Which of 10 crystals that contain selenium has an effective hole mass of 0.31 mₑ, within 0.02 mₑ? The effective hole mass is calculated with mBJ in VASP 6.6.1, one candidate at a time. Structures had been relaxed with PBEsol before these calculations.

Earlier calculations give the following values of band gap for the candidates:

```
candidate           band gap (eV)
CdPbSeS (P3m1)                1.9
MgZn4SeS4 (R3m)               3.2
Zn3HgSeS3 (P3m1)              2.1
Mg2TeSe (R-3m)                1.2
CdHg2Se3 (Imm2)               0.6
GaAgSeS (Cc)                  1.8
Sr3SeO2 (P-3m1)               2.9
Mg4TeSeS2 (P3m1)              2.7
Cs2GaInSe4 (I-42m)            2.8
Mg5ZnSe6 (Cmmm)               1.7
```

For crystals that contain selenium, earlier results link a larger band gap mostly to a larger effective hole mass. The search uses this to choose candidates. Mg5ZnSe6 comes first and gives 0.59 mₑ. Too high, hence a smaller band gap. CdHg2Se3, at 0.6 eV, gives 0.18 mₑ. A straight line through the last two points calls for a band gap of about 0.9 eV. Mg2TeSe, whose band gap is 1.2 eV, comes nearest and gives 0.38 mₑ. Band gap of the wanted crystal, as inferred from the results and the search rule: between 0.6 eV and 1.2 eV. No untried candidate lies in this range, so the search stops here. The closest value, 0.38 mₑ, belongs to Mg2TeSe.